For ZrCo6Ge6 (P6/mmm), the density depends on the biaxial strain in the (11-20) plane. This search finds the biaxial strain in the (11-20) plane that gives a density of 9.12 g/cm³, within 0.02 g/cm³. The calculations are done with LDA in VASP. Runs are possible only at the following settings: -1.6, -0.8, 0, +0.8 and +1.6 %.

The search starts at -1.6 %. The result is 9.21 g/cm³. The current value is too high. It is known that stretching a crystal usually lowers its density. The search therefore moves to 0 %, which gives 9.02 g/cm³. Fitting a straight line to the last two runs gives an estimate of -0.84 %. The run is made at -0.8 %, the nearest available setting. The result is 9.12 g/cm³. The result matches the target of 9.12 g/cm³ within the tolerance. No further runs are needed.

The table below lists all runs described above, in the order in which they were made.

```
strain (%)  density (g/cm³)
-1.6                   9.21
0                      9.02
-0.8                   9.12
```